Finding the share of S replaced by Br that gives Zn2GaCuS4 (I-42m) a chosen lattice parameter a

For Zn2GaCuS4 (I-42m), the lattice parameter a should reach 5.43 Å, within 0.01 Å. The share of S replaced by Br needed is found with r2SCAN in GPAW. The choice is limited to 0, 6.25, 12.5 and 25 %, since runs are possible only there.

At 6.25 %, the first run gives 5.39 Å.

This is too low, and one run does not show which way to go, so a second run follows at 12.5 %. It gives 5.43 Å. That is close enough to 5.43 Å. The search needed two runs in all.